Among 12 crystals that contain yttrium, we look for a minimum direct gap of 1.31 eV, give or take 0.10 eV. The candidates are calculated one after another using WC in Quantum ESPRESSO.

From earlier calculations we already know the volume per atom of each candidate:

| candidate | volume per atom (Å³) |
|---|---|
| LaYMgO4 (I4mm) | 12.63 |
| YInCO (P6_3mc) | 15.41 |
| LaYO3 (P3m1) | 14.65 |
| Y2O3 (P-3m1) | 13.27 |
| LaYAl2O6 (I-42m) | 10.49 |
| YScCO (P6_3mc) | 15.10 |
| YGaCO (P6_3mc) | 13.51 |
| YAgTeS (Pmm2) | 24.63 |
| YNiSb (half-Heusler) | 20.61 |
| LaYAl2O6 (R32) | 10.53 |
| YAlO3 (cubic perovskite) | 9.99 |
| YAlCO (P6_3mc) | 13.25 |

We let earlier results for crystals that contain yttrium guide the choice. In those, the ones with a larger volume per atom mostly have a smaller minimum direct gap.

The first candidate is YAlO3, with a minimum direct gap of 3.41 eV. Since the result is above the target, we pick a crystal with a larger volume per atom, namely YInCO (15.41 Å³). It gives 1.09 eV. Drawing a straight line through the two latest results suggests a volume per atom of about 14.90 Å³. The closest remaining candidate is YScCO (15.10 Å³), which gives 1.24 eV. This is close enough, so the search ends with this crystal after three runs.